To find the biaxial strain in its plane at which the band gap of Al2GaIn3Se6 (single layer) comes to 1.69 eV, give or take 0.02 eV, I did a series of PBEsol runs in GPAW. I have 0, +0.75, +1.5 and +2.25 % to choose from when setting up runs, and nothing in between.

First run: 0 %, result 1.78 eV. Since the starting setting was already an extreme one and the result was too high, I could only move in one direction. The next run, with +1.5 %, gives 1.65 eV. Drawing a straight line through the last two results puts the target near +1.04 %. So next is +0.75 %, giving 1.76 eV. The search ends without a match. The target of 1.69 eV lies between the results for +0.75 % and +1.5 %, which are neighbouring settings, but neither is within the tolerance. The closest is +1.5 %, with 1.65 eV. A straight line between the two results reaches the target at about +1.23 %.